Question: which of 11 crystals of space group C2 has a formation energy of −0.5386 eV/atom, within 0.1000 eV/atom? The formation energy is calculated one candidate at a time with PBE in VASP 6.6.1. The candidates and their mean nearest-neighbour distances, as found in earlier calculations, are as follows.

| candidate | mean nearest-neighbour distance (Å) |
|---|---|
| MgHfTa2O8 | 1.95 |
| SiGe2SnS8 | 2.21 |
| K2Hg3Ge2S8 | 2.41 |
| Mg3Zn2CdHg2Te8 | 2.75 |
| WSi3O8 | 1.65 |
| VCoNi3Mo | 2.53 |
| Ta3NbAs3P | 2.59 |
| YSc2Al2GaN6 | 2.10 |
| TiSiO4 | 1.67 |
| Cu3Pd7 | 2.68 |
| AlGa3Bi2Sb2 | 2.72 |

The choice of candidates follows a trend seen earlier for crystals of space group C2. Those with a larger mean nearest-neighbour distance mostly have a higher formation energy. Cu3Pd7 is calculated first and gives −0.0378 eV/atom. Above target. Next is VCoNi3Mo, with a smaller mean nearest-neighbour distance of 2.53 Å: −0.1284 eV/atom. A straight line through the last two results puts the target at a mean nearest-neighbour distance of about 1.85 Å. Nearest remaining: MgHfTa2O8 (1.95 Å), which gives −2.9826 eV/atom. From the last two results on a straight line, the target lies at about 2.45 Å in mean nearest-neighbour distance. The run on K2Hg3Ge2S8 (2.41 Å) gives −0.5328 eV/atom. This crystal matches the target within the tolerance, which ends the search after four runs.